## Finding the pressure that gives BP (P4_2/mnm) the wanted density

This search looks for the pressure that brings the density of BP (P4_2/mnm) to 2.97 g/cm³, within 0.01 g/cm³, using PBE in the unnamed plane-wave code. Possible settings: -2, -1, 0, 0.3, 0.7, 1.5, 3, 5, 7.5 and 10 GPa only.

Starting at 0 GPa: 2.79 g/cm³. Next run: 5 GPa, chosen because the value is too low and pressure raises the density. It gives 2.88 g/cm³. The last two runs give a linear estimate of about 10.00 GPa. Nearest available: 10 GPa, with 2.97 g/cm³. Target reached within the tolerance after three runs, so no further runs are needed.